Finding the biaxial strain in the (110) plane that gives LiZnN (half-Heusler) the wanted minimum direct gap

Task: find the biaxial strain in the (110) plane at which the minimum direct gap of LiZnN (half-Heusler) reaches 0.60 eV, within 0.01 eV. We answer this with PBEsol calculations in VASP. The available settings are -0.8, 0, +0.8 and +1.6 %. No other values can be used.

The search starts at 0 %, with a result of 0.68 eV. The result is above the target. To find the direction, we run at +1.6 %. This gives 0.52 eV. A straight line through the last two points crosses the target near +0.80 %. The closest setting we can run is +0.8 %. It gives 0.60 eV. This is close enough to 0.60 eV. We stop after three runs.